This search looks for the share of O replaced by Si that gives La2O3 (P-3m1) a distance to the site's neighbours of 3.2968 Å ± 0.0300 Å. The runs are made with PBEsol in Quantum ESPRESSO 7.5. Runs are possible only at 0, 5.56, 11.11 and 16.67 %.

The first run, at 5.56 %, gives 2.9399 Å.
The result is too low, and one run cannot show the direction. So the next run is at 0 %, which gives 2.7011 Å.
The last step went the wrong way. The next run is on the other side, at 16.67 %. It gives 3.3119 Å.
This lies within the tolerance. The search ends after three runs.